## Crystals of space group R3m: screening by shear modulus

The shear modulus of 11 crystals of space group R3m is calculated one candidate at a time, with PET-OMat-S in UPET 0.3.1, until one comes within 3.00 GPa of 12.48 GPa.

For each candidate, the mean nearest-neighbour distance has been determined in earlier calculations:

```
candidate    mean nearest-neighbour distance (Å)
Ga3In2Sb5                                  2.728
Al3CoNi                                    2.515
ZrTiWC2                                    2.170
TiNi9Mo2                                   2.512
SiGe3C                                     2.182
InAuTe2                                    2.785
Al2CuAg                                    2.656
HgCdSe2                                    2.697
GePb2C                                     2.453
Ga2In3Sb4As                                2.704
Al2GaIn2Sb5                                2.739
```

The choice was guided by a trend found in earlier results for crystals of space group R3m: where the mean nearest-neighbour distance is larger, the shear modulus is mostly lower.

Ga3In2Sb5 is calculated first and gives 21.37 GPa. Since the result is too high, InAuTe2 is chosen next for its larger mean nearest-neighbour distance of 2.785 Å. Its calculated value is 10.72 GPa. Its value lies within the tolerance, and it is thus the crystal sought.